Among 11 crystals that contain cadmium, one with a minimum direct gap of 1.668 eV is sought. The tolerance is 0.070 eV. Candidates are calculated one after the other with HSE06 in the unnamed plane-wave code.

For each candidate, the volume per atom is known from previous calculations. The table collects these values.

| candidate | volume per atom (Å³) |
|---|---|
| BeCd4Te4Se (R3m) | 31.379 |
| Li2CdSiTe4 (I-42m) | 30.439 |
| Cd4SeS3 (Pmm2) | 26.320 |
| Be4CdTe5 (I-4m2) | 24.600 |
| CdGeO3 (R-3) | 11.308 |
| Cd2SiSnP4 (I-4) | 23.305 |
| Cd4HgTe4Se (Imm2) | 34.055 |
| HfCdN2 (I4_1/amd) | 12.700 |
| MgCd2HgSe4 (I-42m) | 28.413 |
| CdGeAs2 (I-42d) | 25.332 |
| CdPb5S6 (C2/m) | 25.600 |

Among crystals that contain cadmium, a larger volume per atom mostly goes with a smaller minimum direct gap. Earlier results show this. The choice of candidate follows from it.

The opening candidate is CdGeO3, with a result of 3.540 eV. Too high. The next pick is Cd4SeS3, whose volume per atom is larger, at 26.320 Å³. The result is 1.840 eV. Linear estimate: the target lies at a volume per atom of about 27.839 Å³. Among those left, MgCd2HgSe4 is closest, with 28.413 Å³. It gives 1.554 eV. No crystal was found. By the guiding rule, the volume per atom should lie between 26.320 Å³ and 28.413 Å³. None of the remaining candidates has a volume per atom in that window. The nearest value was 1.554 eV, for MgCd2HgSe4. The target was 1.668 eV.